Search over biaxial strain in the (0001) plane for a specified in-plane stress of Al3Cu2 (P-3m1)

This memo sets out a search for the biaxial strain in the (0001) plane giving Al3Cu2 (P-3m1) an in-plane stress of -4.590 GPa within 0.400 GPa, using LDA calculations in SIESTA. Runs are limited to -1.6, -0.8, +0.8 and +1.6 %, and no intermediate settings are available.

We began at +1.6 %, which gives 4.026 GPa. With the current result too high, the search moves to -0.8 %, because more stretching needs more tensile stress. The new value is -2.335 GPa. The last two runs, joined by a straight line, point to about -1.65 %. The run at -1.6 %, the nearest available, gives -4.790 GPa. The result is within tolerance of the target of -4.590 GPa, and the search closes here.